## Finding the pressure that gives MgPbS2 (P3m1) the wanted minimum direct gap

For MgPbS2 (P3m1), the pressure is varied until the minimum direct gap is 1.57 eV within 0.03 eV. Each run is an optB86b-vdW calculation in VASP. We can run at 0, 2, 4 and 8 GPa, nothing in between.

Starting at 4 GPa: 1.23 eV.

Too low. With one point the direction is unknown, so the next run is at 2 GPa, giving 1.40 eV.

A straight line through the last two runs reaches the target at about 0.0 GPa. The nearest available setting is 0 GPa, which gives 1.58 eV.

Target reached within the tolerance after three runs, so no further runs are needed.